We want the biaxial strain in its plane at which the band gap of CdPSe3 (single layer) reaches 2.248 eV, within 0.020 eV. HSE06@PBE calculations in GPAW answer this. Before these calculations we relax all structures with PBEsol. The runs exist for 0, +1, +2 and +4 %, and for no other settings.

At +2 % the calculation gives 2.137 eV. The result lies too low. A single run cannot show the trend. We test 0 % and get 2.386 eV. Fit a straight line to the last two points. It predicts the target at about +1.1 %. At +1 %, the nearest setting, we obtain 2.258 eV. This is close enough. We end the search here.

Here are all the runs in order.

```
strain (%),band gap (eV)
2,2.137
0,2.386
1,2.258
```